The task is to find, among 12 crystals of three elements, one with an effective electron mass of 0.421 mₑ, within 0.020 mₑ. Candidates are calculated one by one with PBEsol in Quantum ESPRESSO.

Below is the band gap for each candidate, taken from earlier calculations.

```
candidate              band gap (eV)
Cs3RbI4 (Im-3m)                 3.51
Ge2As2O (Cmc2_1)                0.47
Na3LiH4 (Pm-3m)                 3.39
HfInAu (half-Heusler)           0.37
BaPb3Se4 (Pm-3m)                0.45
Zn2CdS3 (I-4m2)                 1.55
MgSb2O6 (C2/m)                  1.47
LiAlSe2 (R3m)                   0.75
Sr2CaF6 (Immm)                  6.92
AlPO4 (I-4)                     5.76
Si2GeN4 (Pm)                    3.64
Ba3Y2O6 (I4/mmm)                2.62
```

The choice rests on earlier results for crystals of three elements. In these, the band gap and the effective electron mass mostly rise together.

AlPO4 is calculated first. It gives 0.570 mₑ. Too high. Next comes a crystal with a smaller band gap, Si2GeN4 (3.64 eV). Result: 0.418 mₑ. The result is within the tolerance. The search ends with this crystal.